The target is a volume per atom of 18.029 Å³ for Ta (bcc), within 0.030 Å³. The setting to vary is the pressure. Each run uses PBE in CP2K. The search is limited to the settings 0, 2, 4, 6 and 8 GPa.

At 0 GPa, the first run yields 18.202 Å³. The value so far is too high. We know that pressure lowers the volume per atom. The next setting is therefore 2 GPa. It gives 18.017 Å³. That lies within the tolerance. The search took two runs. Interpolated between runs, the exact target of 18.029 Å³ lies near 1.87 GPa.